Which strain along [010] under uniaxial stress gives Fe3CoB2 (Fmm2) a maximum atomic spin moment of 2.06 μB, within 0.01 μB? Calculations with PBE in VASP will tell us. The runs available to us cover 0, +0.8, +1.6 and +2.4 %, and nothing in between.

First we try 0 %, which gives 1.96 μB. Look at where we started: an end of the range, and the value was already too low. Only one direction is left, so we go to +0.8 %, which gives 1.99 μB.

If the change were linear, the target would be at about +2.67 %. Nearest to that is +2.4 %, and the run there gives 2.06 μB. That is within the tolerance, so we stop.